This entry records a search over strain along [11-20] under uniaxial stress for GaP (wurtzite). The target is a mean nearest-neighbour distance of 2.3814 Å, within 0.0005 Å, and each run is an rVV10 calculation in VASP. The available runs cover -1.2, 0, +1.2 and +2.4 % and nothing in between.

At +2.4 % the result is 2.3918 Å. With the value too high, I used what is known from physics: stretching a crystal usually moves its atoms apart. That pointed me to +1.2 %, and the run gave 2.3916 Å.

Since the last step fell short, I continue to 0 % and get 2.3911 Å. The value moved toward the target but not enough, so I try -1.2 %, further along. It gives 2.3811 Å. That is within the tolerance, so I ended the search here after four runs.